Search over strain along [1-100] under uniaxial stress for a given volume per atom of K2CaC2O6 (R-3m)

The question addressed here is at which strain along [1-100] under uniaxial stress the volume per atom of K2CaC2O6 (R-3m) comes to 13.757 Å³, allowing a deviation of 0.020 Å³. Calculations with PBEsol, run in VASP 6.6.1, are used to answer it. Calculations in this data set can be run only at 0, +1.5, +3 and +4.5 %, and no intermediate settings are available.

The search begins at +4.5 %, where the result is 13.895 Å³.

The result up to here was too high. Given that stretching a crystal usually gives it more volume, the appropriate next setting was +1.5 %, and it gave 13.726 Å³.

With the target enclosed by the runs at +1.5 % and +4.5 %, the search continues at +3 %, a setting between them, where the result is 13.805 Å³.

No setting met the tolerance. +1.5 % and +3 % are neighbouring settings whose results lie on either side of the target of 13.757 Å³, but neither comes close enough. The closer of the two is +1.5 %, with 13.726 Å³, and a straight line between the two results reaches the target at about +2.1 %.